Let me now determine at which strain along [001] under uniaxial stress the mean nearest-neighbour distance of TaVMoO8 (Cm) equals 1.791 Å to within 0.001 Å. I calculate it with PBEsol, running the unnamed code. Runs are possible at -2, -1, 0, +1 and +2 %, and at no other settings.

The first run, at +2 %, gives 1.782 Å. Since the first run sat at the edge of the range and fell short, I can only move in one direction. I take +1 % and obtain 1.785 Å.

A linear estimate based on the last two runs points to about -1.0 %. At -1 %, the nearest available setting, the result is 1.791 Å. That meets the target 1.791 Å within the tolerance, and I stop.